**A target band gap among crystals of space group P3m1 that contain sulfur**

Target: a band gap of 1.20 eV, within 0.04 eV, among 15 crystals of space group P3m1 that contain sulfur. Candidates were calculated one by one with PBE+D3(BJ) in CP2K.

Earlier calculations give the formation energy of each candidate:

| candidate | formation energy (eV/atom) |
|---|---|
| ZnHgTeS | −0.26 |
| Sn2SeS3 | −0.42 |
| Ga3InS4 | −0.67 |
| Al3GaIn4Se6S2 | −0.59 |
| Cu6Te2Se3S | −0.05 |
| Cd2HgSeS2 | −0.48 |
| In4TeSe2S | −0.45 |
| In2CS | 0.20 |
| GeSeS | −0.25 |
| Sn3Se2S4 | −0.40 |
| Ge2SeS3 | −0.29 |
| GaHgSeS | −0.21 |
| Cd2SeS | −0.61 |
| Sn5Se2S8 | −0.45 |
| Ga2Ag2Se3S | 0.02 |

For crystals of space group P3m1 that contain sulfur, earlier results show that a higher formation energy mostly goes with a smaller band gap. The choice of candidate follows this. First up is ZnHgTeS: its band gap comes out at 0.00 eV. That is too low, so next is a crystal with a lower formation energy: Ga3InS4, at −0.67 eV/atom. It gives 1.21 eV. This is the crystal sought, so the search ends here.